Among 11 crystals of space group R32, I wanted to find one with a density of states near the Fermi level of 1.114 states/eV per atom, allowing 0.030 states/eV per atom. Rather than calculating all of them, I computed the density of states near the Fermi level with r2SCAN in VASP 6.6.1 for one candidate after another. The atomic positions and cell shapes are those obtained by an earlier relaxation with PBEsol. The candidates and their known mean atomic masses are as follows.

```json
[
  {"candidate": "VAlO3", "mean atomic mass (u)": 25.18},
  {"candidate": "Nb3Cr3Si2", "mean atomic mass (u)": 61.36},
  {"candidate": "LaFe2SbO6", "mean atomic mass (u)": 46.84},
  {"candidate": "Sr5Mg", "mean atomic mass (u)": 77.07},
  {"candidate": "V2Ga3As3", "mean atomic mass (u)": 66.98},
  {"candidate": "BaHfTi2O6", "mean atomic mass (u)": 50.75},
  {"candidate": "SnSb5", "mean atomic mass (u)": 121.25},
  {"candidate": "Hf3Nb3Si2", "mean atomic mass (u)": 108.79},
  {"candidate": "NaLiNb2S6", "mean atomic mass (u)": 40.81},
  {"candidate": "Ni3S2", "mean atomic mass (u)": 48.04},
  {"candidate": "CaHfFe2O6", "mean atomic mass (u)": 42.63}
]
```

In earlier results for crystals of space group R32, the mean atomic mass and the density of states near the Fermi level have mostly risen together, a higher mean atomic mass going with a higher density of states near the Fermi level. I follow this trend in picking the next candidate.

A first calculation, for VAlO3, gives 0.518 states/eV per atom. Since the value falls short of the target, the next candidate should have a higher mean atomic mass. I chose Sr5Mg (77.07 u) and obtained 1.115 states/eV per atom. This is the crystal I was looking for, so the search ends here, after two runs.